What strain along [11-20] under uniaxial stress puts the density of TiTaNbN3 (P-6m2) at 9.67 g/cm³? Within 0.01 g/cm³ is good enough. We try settings one by one with revTPSS in VASP 6.6.1. We can't pick any setting we like. We can run at -1, 0, +1 and +2 %, and only there.

Start with -1 %. It comes out at 9.77 g/cm³.

The last value was too high. We know stretching a crystal usually lowers its density. That tells us the side to search. 0 % is next, and it gives 9.72 g/cm³.

Put a straight line through those two points. The target sits at roughly +1.0 %. We run +1 %, the nearest setting, and get 9.67 g/cm³.

This one is within the tolerance. So we are finished. It took three runs.

To sum up, here are all the runs in the order we made them.

\begin{tabular}{lr}
\hline
strain (\%) & density (g/cm³) \\
\hline
-1 & 9.77 \\
0 & 9.72 \\
1 & 9.67 \\
\hline
\end{tabular}